Among 10 boron-doped crystals, which one reaches a maximum gap near the Fermi level of 1.0 eV within 0.1 eV? The maximum gap near the Fermi level is calculated for a single candidate at a time, using r2SCAN+rVV10 in the unnamed code. The following table summarises what earlier calculations tell us about the distance to the site's neighbours of each candidate.

| candidate | crystal structure | defect | mean distance to neighbours (Å) |
|---|---|---|---|
| GaP | wurtzite | B-doped, cell of 36 atoms | 2.0623 |
| InSe | P6_3/mmc | B-doped, cell of 32 atoms | 2.2719 |
| In2Ge2O7 | Fd-3m | B-doped, cell of 44 atoms | 2.1043 |
| Y2Si2O7 | P2_1/m | B-doped, cell of 44 atoms | 1.4738 |
| GaSb | zinc blende | B-doped, cell of 32 atoms | 2.3453 |
| InP | zinc blende | B-doped, cell of 32 atoms | 2.0636 |
| AlWO4 | C2/m | B-doped, cell of 36 atoms | 2.0331 |
| ZnSe | wurtzite | B-doped, cell of 36 atoms | 2.1534 |
| Si2Ge3Sn | Cm | B-doped, cell of 36 atoms | 2.1740 |
| LiTaO3 | R3c | B-doped, cell of 40 atoms | 2.1492 |

Earlier results for boron-doped crystals show that those with a larger distance to the site's neighbours mostly have a smaller maximum gap near the Fermi level, and we use this to guide the choice.

1. B-doped InSe goes first, with a maximum gap near the Fermi level of 0.5 eV.
2. That is too low, so next comes a crystal with a smaller distance to the site's neighbours: B-doped Si2Ge3Sn, whose distance to the site's neighbours is 2.1740 Å. It gives 0.3 eV.
3. The rule of thumb fails for B-doped Si2Ge3Sn, whose result lies further from the target. So the distance to the site's neighbours is not all that counts. We continue. To bring the result up, we choose B-doped InP, whose distance to the site's neighbours is smaller at 2.0636 Å. The calculation gives 1.1 eV.

With this result inside the tolerance, the search has found its crystal after three runs.